The task in this entry is to find, among 11 single layers, one whose effective electron mass is 0.566 mₑ within 0.020 mₑ. Each candidate is calculated separately with LDA in VASP. The minimum direct gap of each candidate is known from earlier calculations and is listed below.

| candidate | minimum direct gap (eV) |
|---|---|
| In2TeSe | 1.080 |
| ZnCd3F8 | 3.715 |
| SnO2 | 3.450 |
| SnBi2Te4 | 0.864 |
| Ga4TeSe2S | 1.506 |
| CuI | 2.081 |
| MgSnP2S6 | 2.243 |
| SnSe2 | 1.061 |
| NbSeI2 | 0.567 |
| Sb2IBrO2 | 1.930 |
| ZrSnO4 | 3.105 |

Earlier results for single layers show that those with a larger minimum direct gap mostly have a larger effective electron mass, and I use this to guide the choice.

I start with Sb2IBrO2 and obtain 0.223 mₑ. That is too low, so I turn to a crystal with a larger minimum direct gap: ZnCd3F8, whose minimum direct gap is 3.715 eV. It gives 0.564 mₑ. This crystal meets the target of 0.566 mₑ, so the search ends here.